## Screening of crystals of four elements for a set band gap

HSE06 calculations in VASP are run one candidate at a time to find which of 11 crystals of four elements has a band gap of 3.1 eV, within 0.1 eV. Before these calculations, all structures were relaxed with r2SCAN.

For every candidate, the mean atomic mass is known in advance:

```
candidate           mean atomic mass (u)
AlGaInAs3 (P6_3mc)                 72.72
Sc2Ga3InN6 (R3)                    41.50
CdHgSn2Se2 (Pmma)                 118.06
AlGaInP3 (Imm2)                    50.74
Ga2TeSeS (Cc)                      75.62
Al2In2AsP3 (Amm2)                  56.43
HfMoN2O2 (C2/m)                    55.74
AlBSbAs (Pm)                       58.62
Zn3BeSeS3 (R3m)                    47.54
MgZn3W4N8 (C2/m)                   66.74
CdCu2SnTe4 (I-4)                  108.58
```

In earlier results for crystals of four elements, crystals with a higher mean atomic mass mostly show a smaller band gap, and the candidates are chosen accordingly. For the first candidate, Ga2TeSeS, the result is 2.8 eV. Too low. Next comes MgZn3W4N8, whose mean atomic mass is lower at 66.74 u, and it gives 1.1 eV. The result for MgZn3W4N8 moved away from the target, against the rule of thumb, so mean atomic mass is not all that counts. The search goes on. Since the result is too low, Sc2Ga3InN6 is chosen for its lower mean atomic mass (41.50 u). It gives 3.0 eV. This matches the target of 3.1 eV within the tolerance, and after three runs the crystal sought has been found.